**Search among crystals of space group Imm2 for a crystal with the wanted minimum optical phonon frequency**

We search 10 crystals of space group Imm2 for a minimum optical phonon frequency of 161.99 cm⁻¹, within 5.00 cm⁻¹, running PET-OMat-S in UPET on a single candidate at each step.

Earlier calculations give the bulk modulus of each candidate, as listed below.

| candidate | bulk modulus (GPa) |
|---|---|
| TiNb3N4 | 299.81 |
| VNiCu | 179.28 |
| NiPdIrSi6 | 149.02 |
| GaIn4Sb2P3 | 49.41 |
| Ti3Al8Mo | 112.27 |
| Ge2Sn3Pb | 37.43 |
| Ge9Sn | 52.56 |
| Ta2Nb2MoC5 | 301.27 |
| GaInBP3 | 87.75 |
| VNiPt | 222.09 |

The search draws on earlier results for crystals of space group Imm2, which show that a higher bulk modulus mostly comes with a higher minimum optical phonon frequency.

First, we calculate TiNb3N4 and obtain 205.98 cm⁻¹.

The result lies above the target. We move to a lower bulk modulus and take VNiCu (179.28 GPa), which yields 162.32 cm⁻¹.

This crystal matches the target of 161.99 cm⁻¹, so no further candidate is needed.